# Selecting from selenium-doped crystals that contain phosphorus by substitution energy

We searched 13 selenium-doped crystals that contain phosphorus for a substitution energy of 0.61 eV within 0.10 eV, calculating one candidate at a time with r2SCAN in the unnamed code.

Each candidate's distance to the site's neighbours, from earlier calculations:

```
candidate,crystal structure,defect,mean distance to neighbours (Å)
Ga4Sb2AsP,Pm,"Se-doped, cell of 32 atoms",2.59
Al4SbAs2P,P-42m,"Se-doped, cell of 64 atoms",2.58
ZnSnP2,I-42d,"Se-doped, cell of 40 atoms",2.56
Ga6PN5,Cm,"Se-doped, cell of 24 atoms",2.41
GaInP2,Cm,"Se-doped, cell of 36 atoms",2.57
Nb4As3P,C2,"Se-doped, cell of 32 atoms",2.61
MgPt5P,P4/mmm,"Se-doped, cell of 28 atoms",2.51
Al4SbAsP2,R3m,"Se-doped, cell of 32 atoms",2.55
BaZn2P2,I4/mmm,"Se-doped, cell of 25 atoms",2.65
Cu3PS4,Pmn2_1,"Se-doped, cell of 32 atoms",2.36
Cu4SnP10,R3m,"Se-doped, cell of 30 atoms",2.40
Na3InP2O8,C2/m,"Se-doped, cell of 42 atoms",2.18
GaInAsP,I2_12_12_1,"Se-doped, cell of 32 atoms",2.64
```

Earlier results for selenium-doped crystals that contain phosphorus show that those with a larger distance to the site's neighbours mostly have a lower substitution energy, which guides the choice.

For Se-doped Ga4Sb2AsP, the first candidate, the result is 0.42 eV.

Below the target, hence Se-doped GaInP2 next, whose distance to the site's neighbours of 2.57 Å is smaller. Result: 0.71 eV.

That matches 0.61 eV within tolerance, and this crystal is the one looked for, found after two runs.